Using PBEsol in Quantum ESPRESSO, we search for the biaxial strain in the (0001) plane that gives B2SbP (R3m) a minimum direct gap of 1.087 eV, within 0.020 eV. The choice is limited to 0, +1, +2 and +3 %, because runs were possible only at these settings.

A first run at 0 % results in 1.539 eV. With the first run at the limit of the range and its value too high, only the settings on the far side were left to try. +2 % came next and gave 1.250 eV. A linear estimate from the last two runs puts the target at about +3.1 %, so the next run is at +3 %, the nearest setting available. It gives 1.100 eV. The difference from the target is within the tolerance, and the search was complete after three runs.